A search was made for the thickness of a film with (11-20) faces that brought the band gap of AgHF2 (R-3m) to 1.84 eV, within 0.04 eV, using calculations with PBEsol in VASP 6.6.1. Runs were possible only at the following settings: 3.7, 5.5, 7.4 and 9.2 Å.

A first calculation was carried out at 9.2 Å and gave 1.71 eV. Since the first run already lay at an end of the range and fell below the target, the remaining choices lay on a single side. The search moved to 5.5 Å, where the result was 2.00 eV. The results at 5.5 Å and 9.2 Å bracketed the target. A run at 7.4 Å, which lay between them, gave 1.84 eV. As this was within the tolerance, the search stopped at that point.

The runs were made in the order shown in the table below.

```
thickness (Å)  band gap (eV)
9.2                     1.71
5.5                     2.00
7.4                     1.84
```